Goal: pick, from 16 crystals of space group Pm, a crystal with a minimum direct gap of 1.443 eV within 0.100 eV. The minimum direct gap comes from PBE0@PBE runs in GPAW, one candidate at a time. The structures are relaxed with PBEsol first and then used as they are. The mean atomic mass is known beforehand for each candidate:

```
candidate    mean atomic mass (u)
AlB3N4                      14.43
CdZnS2                      60.48
Al3Ga2InSb6                 88.81
Al5GaSb6                    77.93
Mg2ZnCdO4                   36.30
Al3InN4                     31.47
YAlIn2N4                    50.19
ZrGe2SnO6                   45.12
Al3InP4                     39.96
Al5GaAs6                    54.51
Al5GaP6                     32.54
Zn3CdS4                     54.60
Al5GaN6                     24.06
Al2GaInSe6                  71.23
Al2GaInSb4                  90.69
Ba2TeSeO6                   57.72
```

Among crystals of space group Pm, those with a higher mean atomic mass mostly have a smaller minimum direct gap, according to earlier results. We use this to choose the next candidate.

The search begins with Ba2TeSeO6. Its minimum direct gap comes out at 5.190 eV. That is too high, so the next candidate has a higher mean atomic mass: Al3Ga2InSb6, at 88.81 u. It gives 1.953 eV. Too high. The next choice is Al2GaInSb4, with a higher mean atomic mass of 90.69 u, and it returns 1.497 eV. This crystal meets the target of 1.443 eV, so the search ends after three runs.